The question is which strain along [100] under uniaxial stress gives Mg4SiGe (P4/mmm) a transverse strain of 0.41 %, within 0.05 %. It is answered by calculations with r2SCAN+D3(BJ), carried out in VASP. Calculations are available only at the following settings: -3, -1.5, +1.5 and +3 %.

Starting at -3 %, the result is 0.52 %. Because a crystal that is stretched in one direction usually shrinks across it, a value that is too high points the search towards +1.5 %, where the result is -0.23 %. The target lies between the results at -3 % and +1.5 %, so the next run is at -1.5 %, between the two. It gives 0.25 %. Neither -3 % nor -1.5 %, which are neighbouring settings, gives a result within the tolerance, although the target of 0.41 % lies between their values. The better of the pair is -3 %, giving 0.52 %. Interpolating linearly, the target would be met at about -2.4 %.